**Finding the biaxial strain in the (0001) plane that gives SiGe3 (P3m1) its target density**

This memo tracks a search: for SiGe3 (P3m1), what biaxial strain in the (0001) plane brings the density to 4.86 g/cm³ within 0.02 g/cm³? Each run uses r2SCAN in GPAW. We can run the calculations at -4.5, -3, -1.5 and 0 % and at no other settings.

Our first run is at 0 %. It comes out at 4.61 g/cm³. So far the result is too low. We know that stretching a crystal usually lowers its density, so that points to -3 % as the next setting. It gives 4.86 g/cm³. The search ends here, since this is within the tolerance. Total: two runs.